Sought: the strain along [111] under uniaxial stress that brings the uniaxial stress of LaAlO3 (cubic perovskite) to 2.831 GPa, within 0.600 GPa. Each run uses PET-OMat-S in UPET 0.3.1. Only the settings -1.6, -0.8, +0.8 and +1.6 % are available for calculation, and no values in between can be run.

The search begins at -1.6 %, with a result of -5.879 GPa.
It is known that more stretching needs more tensile stress. Because the current value is too low, the next run used -0.8 % and obtained -2.869 GPa.
A linear estimate puts the target at roughly +0.71 %, so the next run is at +0.8 %, the closest setting. It gives 2.783 GPa.
This is within the tolerance. The search is complete after three runs.

All runs are collected in the following table in the order they were carried out.

| strain (%) | uniaxial stress (GPa) |
|---|---|
| -1.6 | -5.879 |
| -0.8 | -2.869 |
| 0.8 | 2.783 |